This search asks which of 13 crystals of space group Pm that contain sulfur reaches a band gap of 0.382 eV, within 0.060 eV. We use PBEsol in GPAW 26.7.0 and calculate one candidate at a time. We begin with what earlier calculations tell us: the formation energy of every candidate, shown in the table below.

```
candidate       formation energy (eV/atom)
TaWTe3S                            -0.3593
MgCd7Te2Se2S4                      -0.6114
Sn4Te2Se3S3                        -0.3096
Zn4SeS3                            -0.7791
La8Se3S3N4                         -1.9081
Fe2Te3S                            -0.2953
Zn7CdTe4Se2S2                      -0.5066
Pb4Te3S                            -0.3845
Pt2Sn2Te2Se3S3                     -0.3667
MgZn5Se3S3                         -0.8148
MgHg5Se3S3                         -0.3911
Ga2Tl2Te2SeS                       -0.4297
MgCd5Se3S3                         -0.7104
```

To choose among the candidates, we relied on a trend seen in earlier results for crystals of space group Pm that contain sulfur: a higher formation energy mostly goes with a smaller band gap.

First we calculate MgCd5Se3S3, which gives 0.909 eV. The result is above the target. Following the rule of thumb, we turn to a higher formation energy and try TaWTe3S (-0.3593 eV/atom), which gives 0.000 eV. From a linear estimate based on the last two results, a formation energy of about -0.5068 eV/atom should reach the target. The best match left is Zn7CdTe4Se2S2, at -0.5066 eV/atom, which gives 0.376 eV. This crystal fulfils the target of 0.382 eV. It is the one we were looking for, found after three runs.